For ZrHf3Te3Se5 (Pm), we searched for the biaxial strain in the (001) plane that brings the mean nearest-neighbour distance to 2.6989 Å, allowing a deviation of 0.0020 Å, using r2SCAN+rVV10 as implemented in VASP. Runs are available at -4.5, -3, -1.5 and 0 % and at no other settings.

At 0 %, the starting point, the result is 2.7200 Å. The value so far is too high. Since stretching a crystal usually moves its atoms apart, the next run moved to -3 %, which gave 2.6981 Å. This is close enough to 2.6989 Å to satisfy the tolerance, and the search stops at this point.